### Which of the crystals that contain arsenic has the wanted transverse speed of sound?

Here the question is which of 16 crystals that contain arsenic reaches a transverse speed of sound of 1.91 km/s, within 0.04 km/s. The candidates are calculated with MACE-MPA-0+D3(BJ) in MACE, one at a time.

The following table lists the candidates together with their mean atomic mass, which is already known.

| candidate | structure | mean atomic mass (u) |
|---|---|---|
| GaAlAs2 | P-4m2 | 62 |
| In8As5P3 | P2 | 87 |
| AlGa3In2Sb3As3 | Cm | 88 |
| Cs3RbAs4O8 | Pm | 57 |
| BaSrAs4O12 | P2/m | 40 |
| Al2GaB2As5 | Imm2 | 52 |
| Ga2SbAs | Pmc2_1 | 84 |
| In4As3P | P-43m | 89 |
| GaIn3Sb2As2 | P-4m2 | 101 |
| GaInAs2 | P-4m2 | 84 |
| Ga4SbAsP2 | P-42m | 67 |
| GaInAs2 | P3m1 | 84 |
| AlIn2AsP2 | P3m1 | 66 |
| Al2In2As3P | Pmm2 | 67 |
| CuSiAsS | R3m | 50 |
| ZnSnAsP | Cc | 72 |

For crystals that contain arsenic, a higher mean atomic mass has mostly gone together with a lower transverse speed of sound in earlier results. We use this to decide which candidate to try.

The search starts with In8As5P3, which gives 2.12 km/s.

This is too high, so a crystal with a higher mean atomic mass comes next: In4As3P, with 89 u. It gives 2.05 km/s.

This is above the target. A higher mean atomic mass should help. GaIn3Sb2As2 has a mean atomic mass of 101 u, and its result is 1.92 km/s.

This matches the target within the tolerance, so this crystal is the one we were looking for.